### Crystals of space group Pmm2: selection by minimum direct gap

Which of 12 crystals of space group Pmm2 has a minimum direct gap of 2.967 eV, within 0.090 eV? The minimum direct gap is calculated with r2SCAN+rVV10 in VASP, one candidate at a time. The crystal structures had been relaxed beforehand with a different method, PBE. The table below gives the known mean atomic mass of every candidate.

\begin{tabular}{lr}
\hline
candidate & mean atomic mass (u) \\
\hline
HfSnPb2O6 & 80.8 \\
AlInSbP & 73.6 \\
MgCd2SnS4 & 62.0 \\
MgCd2SnSe4 & 85.5 \\
Zr3HfO8 & 48.3 \\
Ba3ZrTi2O9 & 49.5 \\
CdHgPCl & 94.9 \\
MgCd2SnO4 & 54.0 \\
Ba2HfTiO6 & 59.7 \\
Zr2SeO3 & 51.6 \\
Pb8Te3Se3S2 & 146.3 \\
KSn2BiO6 & 58.1 \\
\hline
\end{tabular}

For crystals of space group Pmm2, previous results indicate that the minimum direct gap is mostly smaller where the mean atomic mass is higher. Candidates are chosen accordingly.

First, KSn2BiO6 is calculated, giving 2.424 eV. This is too low, so a crystal with a lower mean atomic mass is taken next: Zr3HfO8, whose mean atomic mass is 48.3 u. It gives 4.742 eV. Drawing a straight line through the two latest results gives a mean atomic mass of about 55.8 u. MgCd2SnO4, with 54.0 u, is closest among those left and yields 1.958 eV. The value lies below the target. The next candidate has a lower mean atomic mass: Ba3ZrTi2O9, at 49.5 u, which gives 2.949 eV. The crystal therefore meets the requirement, and the search stops after four runs.